Target: a volume per atom of 10.49 Å³ for Mg3HgO4 (Cmmm), within 0.01 Å³. I vary the biaxial strain in the (100) plane and calculate with PET-OMAD-S, using UPET. I can only run the calculation at -2.25, -1.5, -0.75 and 0 %.

I begin with 0 % and get 10.75 Å³. Current result: too high. Because stretching a crystal usually gives it more volume, the next setting is -1.5 %. It gives 10.57 Å³.

A straight line through the last two runs reaches the target at about -2.17 %. The nearest setting available is -2.25 %, which gives 10.49 Å³. This is close enough to 10.49 Å³. The search ends after three runs.